The aim is to find the thickness of a film with (010) faces that brings the surface energy of CaZnCd (Ima2) to 0.695 J/m², to within 0.005 J/m². Each run is a calculation with PBE in Quantum ESPRESSO. Calculations are available only at 4, 8, 12 and 16 Å.

Starting at 12 Å, the result is 0.784 J/m². The value is too high, and a single run does not tell which direction to take, so a second run follows at 8 Å, giving 0.783 J/m². The last step helped but fell short, so 4 Å, further on, comes next. It yields 0.694 J/m². The target is reached within the tolerance, and the search finishes here.